Target: a band gap of 0.487 eV for ZnO (zinc blende), within 0.009 eV. Variable: biaxial strain in the (111) plane. Method: PBEsol in GPAW. The available settings are limited to 0, +1, +2 and +3 %.

The search begins at 0 %, with a result of 0.590 eV. Run one sat at the edge of the available settings and came out too high. With one side left to search, +1 % is next. Result: 0.551 eV. A straight line through the last two runs reaches the target at about +2.6 %. The nearest available setting, +3 %, gives 0.466 eV. Since the target falls between the results at +1 % and +3 %, the next run is at +2 %. It gives 0.510 eV. The search ends without a match. Settings +2 % and +3 % are adjacent and bracket the target of 0.487 eV. Neither result is within tolerance. Closest: +3 %, with 0.466 eV. A straight line between them gives about +2.5 %.